For Ti3WSi4 (Pmm2), the biaxial strain in the (010) plane is varied until the strain normal to the plane is within 0.1 % of 0.7 %. The runs use PBEsol in ABINIT 10.8.3. No runs can be made at settings other than -1, -0.5, +0.5 and +1 %.

The first run, at +1 %, gives -0.7 %. The next run uses -0.5 % and gives 0.3 %. It was chosen because the value so far is too low and a crystal that is stretched in a plane usually gets thinner across it. The linear estimate from the last two runs is about -1.10 %. The closest setting that can be run is -1 %, and it gives 0.7 %. The result lies close enough to the target of 0.7 %, so no further run is needed.